# Crystals of space group I4_1/a: picking one by its effective hole mass

We search 14 crystals of space group I4_1/a for an effective hole mass of 1.27 mₑ, within 0.05 mₑ, calculating one candidate at a time with PBEsol in VASP 6.6.1. Here is the band gap for each candidate, taken from earlier calculations.

```
candidate	band gap (eV)
BaMoS4	0.96
LuNbO4	3.70
SrWSe4	0.57
BaMoSe4	0.46
ScNbO4	3.34
BiAsO4	2.79
Na2Si2O5	4.06
CaMoS4	0.43
ZrTiO4	3.14
SrMoS4	0.71
Li4AsH	0.88
LuVO4	2.50
LaNbSe4	0.72
WPbO4	3.07
```

We lean on a trend from earlier results. In crystals of space group I4_1/a, the ones with a larger band gap mostly show a larger effective hole mass, and that tells us where to look.

Our first calculation, for SrWSe4, gives an effective hole mass of 0.98 mₑ. That is too low, so we pick a crystal with a larger band gap: Li4AsH, at 0.88 eV, which gives 0.98 mₑ. Too low. We move to a larger band gap and take BaMoS4, whose band gap is 0.96 eV. It gives 1.08 mₑ. Since we're below the target, we try LuVO4, with its larger band gap of 2.50 eV. It gives 2.00 mₑ. So here is where the search ends. The results so far and the rule we follow put the band gap we want between 0.96 eV and 2.50 eV, but none of the untried candidates falls in that window. The closest we get is BaMoS4's, at 1.08 mₑ.